## Matching a target minimum direct gap within crystals of four elements

The task is to find, among 9 crystals of four elements, one with a minimum direct gap of 3.522 eV ± 0.080 eV. The candidates are calculated one after another with PBEsol in VASP.

Values of formation energy, known from earlier calculations, are as follows for each candidate.

```
candidate            formation energy (eV/atom)
Mg3Zn3Cd2Te8 (Cmm2)                       −0.54
Ba2TaBiS6 (Fm-3m)                         −1.21
MgAlInO4 (Imma)                           −2.47
Zr2SiPbO8 (I-4m2)                         −2.58
Sc2TaNbO8 (C2)                            −3.21
GePbSeS3 (P1)                             −0.14
Sr2SiGeO6 (Fm-3m)                         −2.64
CsY2AsC (P4mm)                            −0.33
ScNbSn2O6 (P4/mmm)                        −2.26
```

For crystals of four elements, earlier results suggest that a higher formation energy usually comes with a smaller minimum direct gap, so the choice follows that trend.

The search begins with CsY2AsC, and the result is 0.301 eV. The value is too low. Moving to a lower formation energy, we calculate Sc2TaNbO8, whose formation energy is −3.21 eV/atom, and obtain 3.546 eV. This crystal is the one sought, and the search ends.